We're looking among 13 crystals that contain thallium for one with a formation energy of -1.47 eV/atom, give or take 0.07 eV/atom. Each candidate is calculated with PBE+U in VASP, one after the other. Here's the mean atomic mass of each candidate, known before we start.

| candidate | mean atomic mass (u) |
|---|---|
| Gd5Tl3Co (P6_3/mcm) | 162 |
| VCrTlO4 (Pmmn) | 53 |
| MnTlSnF7 (Cmcm) | 51 |
| Na8Tl6Co2O9 (P-3) | 67 |
| Cr3TlF10 (Fm-3m) | 39 |
| CrTlSe2O8 (C2/m) | 45 |
| Cr2Tl2As2O7 (P1) | 60 |
| EuTl4Te3 (I4/mcm) | 169 |
| Tl3NiF6 (Fm-3m) | 79 |
| TlCoO2 (Pna2_1) | 74 |
| SrVTlO4 (P2_12_12_1) | 58 |
| MnTl3F6 (R-3) | 78 |
| Mn2TlAgO4 (P6_3/mmc) | 61 |

We can lean on what is known for crystals that contain thallium. There, those with a higher mean atomic mass have mostly shown a higher formation energy, and this guides the choice.

So we try Na8Tl6Co2O9 first, and the formation energy is -1.21 eV/atom. The result is above the target, so we pick a crystal with a lower mean atomic mass, namely VCrTlO4 at 53 u, and get -2.11 eV/atom. Using a straight line through the two latest results, we'd want a mean atomic mass of about 63 u. Among those left, Mn2TlAgO4 is nearest at 61 u, and its result is -1.42 eV/atom. That is within the tolerance, so this crystal is the one we were looking for, found after three runs.